### Looking through films with (11-20) faces that contain oxygen for a crystal of the right electron affinity

Among 9 films with (11-20) faces that contain oxygen, the goal is an electron affinity of 2.235 eV, within 0.100 eV. Candidates are calculated individually with PBEsol using SIESTA. For the structures themselves, a relaxation with r2SCAN was done first, and these calculations start from it.

Here is the band gap for each candidate, taken from earlier calculations:

| candidate | crystal structure | film | band gap (eV) |
|---|---|---|---|
| LaLuO3(11-20) | P3m1 | 3.7 Å | 3.3 |
| MgZnO2(11-20) | R3m | 6.5 Å | 2.2 |
| KMgNiIO6(11-20) | P312 | 10.4 Å | 0.3 |
| ScInO3(11-20) | P3m1 | 10.1 Å | 1.8 |
| MgScGaO4(11-20) | R3m | 4.9 Å | 3.1 |
| BaMgC2O6(11-20) | R-3m | 7.5 Å | 3.9 |
| BaRu2O6(11-20) | P-31m | 5.3 Å | 0.4 |
| Al2CO(11-20) | P-6m2 | 5.2 Å | 1.8 |
| NaBiO3(11-20) | R-3 | 11.2 Å | 0.8 |

To choose the next candidate, it helps that for films with (11-20) faces that contain oxygen a larger band gap has mostly gone with a smaller electron affinity in earlier results.

1. I started with LaLuO3(11-20), whose electron affinity comes out as 1.124 eV.
2. This is too low. Going to a smaller band gap leads to MgZnO2(11-20), at 2.2 eV, which gives 3.267 eV.
3. Fitting a straight line to the last two results suggests a band gap of about 2.7 eV. Among the remaining candidates, MgScGaO4(11-20) (3.1 eV) is nearest, and it gives 2.284 eV.

With this result the crystal counts as a match for 2.235 eV, and no further candidates need to be checked.